The mean nearest-neighbour distance of Al8Ni2CuAgPt4 (Imm2) depends on the biaxial strain in the (001) plane, and PBE runs in the unnamed plane-wave code are used to find where it reaches 2.590 Å, within 0.001 Å. Runs are available only at the following settings: 0, +1, +2 and +3 %.

The first run, at 0 %, gives 2.584 Å.

The result is too low, and because stretching a crystal usually moves its atoms apart, the search moves to +1 %. This run gives 2.591 Å.

That lies within the tolerance, which ends the search.

Exactly 2.590 Å would follow at about +0.86 %, by interpolation between the runs.